### Search over share of Si replaced by Ge for the lattice parameter b of Si2N2O (Cmc2_1)

Si2N2O (Cmc2_1): the share of Si replaced by Ge that gives a lattice parameter b of 5.7504 Å within 0.0100 Å is sought. Each run uses MACE-MPA-0 in MACE. The available settings are 0, 25, 50, 75 and 100 %, and no others can be run.

The first calculation, at 100 %, returns 5.8089 Å.

Starting at an end of the range gave a value that was too high. That leaves settings on one side only. The next run uses 75 % and gives 5.7557 Å.

Close enough to the target of 5.7504 Å. Search finished.